I want to find which of the 15 crystals of four elements reaches a formation energy of -0.6605 eV/atom, within 0.0900 eV/atom. To answer this I calculate one candidate at a time with MACE-MPA-0 in MACE. I collected the mean nearest-neighbour distance of the candidates from earlier calculations in the following table.

| candidate | structure | mean nearest-neighbour distance (Å) |
|---|---|---|
| La2AlAgAu4 | R-3m | 2.894 |
| Ba8Sb2AsP | Amm2 | 3.423 |
| Ca8Bi3AsO2 | Amm2 | 2.687 |
| Zn3AlPt3Sn | Amm2 | 2.611 |
| Ca2SeSO6 | Pmn2_1 | 1.786 |
| Ba2ZrTaO6 | Fm-3m | 2.238 |
| SrSn2PbO6 | P4/mmm | 2.221 |
| YSc2AlN4 | P2/m | 2.234 |
| Ba3Ti2PbO9 | Cmmm | 2.174 |
| HfNb4VN6 | P3m1 | 2.181 |
| Ta2V2CN3 | C2/m | 2.056 |
| KInSO | Pmm2 | 2.352 |
| MnFeNi3Pd3 | Amm2 | 2.594 |
| BaSrSn2Se6 | Imm2 | 2.829 |
| Sr2ZrPbO6 | I4/m | 2.218 |

Among crystals of four elements, a larger mean nearest-neighbour distance has mostly gone with a higher formation energy in earlier results, so I chose the next candidate on that basis.

1. Starting with BaSrSn2Se6, I obtain a formation energy of -0.9118 eV/atom.
2. Below the target, so next comes La2AlAgAu4, whose mean nearest-neighbour distance is larger at 2.894 Å. It gives -0.6373 eV/atom.

This crystal meets the criterion, so I stopped after two runs.